A scan over the share of Pt replaced by Au to reach a wanted density of states near the Fermi level for Pt (fcc)

For Pt (fcc), we look for the share of Pt replaced by Au at which the density of states near the Fermi level comes to 0.320 states/eV per atom within 0.050 states/eV per atom. All runs use r2SCAN+SOC and are done in VASP. Structural relaxation was done in a separate step with r2SCAN, ahead of these calculations. Runs can be done at 0, 25, 50, 75 and 100 %, but not at any setting in between or beyond.

A first calculation at 25 % yields 0.975 states/eV per atom. That is too high, and one run does not show which way to go, so a second run is made at 0 %. It gives 1.405 states/eV per atom.

The last step went the wrong way, so the next run is at 50 %, on the other side. It gives 0.809 states/eV per atom. A linear estimate from the last two runs points to about 91 %. We use 100 %, the nearest setting we can run, and obtain 0.318 states/eV per atom. That falls close enough to 0.320 states/eV per atom, and the search is done.